A target electron affinity among films that contain gallium

The question is which of 10 films that contain gallium has an electron affinity of 3.765 eV, within 0.080 eV. I calculated the electron affinity with HSE06@PBE in GPAW, one candidate at a time. Structural relaxation was done separately, with PBEsol, before any of these values were calculated.

The table below lists the band gap of each candidate, as known from earlier calculations.

| candidate | crystal structure | film | band gap (eV) |
|---|---|---|---|
| AlGa4InAs6(010) | Cm | 18.2 Å | 1.40 |
| Ga3As2P(100) | I-4m2 | 5.9 Å | 0.79 |
| Li3Al2GaO6(010) | C2/m | 4.3 Å | 4.05 |
| GaAlAs2(11-20) | P3m1 | 16.0 Å | 1.72 |
| Al3Ga2P4N(010) | Cm | 5.6 Å | 1.48 |
| GaAlN2(11-20) | P3m1 | 7.9 Å | 3.41 |
| GaInAsP(010) | Cm | 8.1 Å | 1.76 |
| Al2GaAs3(11-20) | P3m1 | 8.0 Å | 1.71 |
| AlGa2AsP2(100) | I-4m2 | 5.9 Å | 0.89 |
| Y2AlGaN4(010) | Cm | 3.5 Å | 2.69 |

Among films that contain gallium, the earlier data show band gap and electron affinity mostly moving in opposite directions: a larger band gap usually means a smaller electron affinity. The choice of candidates follows that.

Starting with Ga3As2P(100), the calculated electron affinity is 4.661 eV. That's above the target. Next is GaInAsP(010), whose band gap is larger at 1.76 eV, and it gives 3.726 eV. This one meets the target of 3.765 eV, so the search ends here after two runs.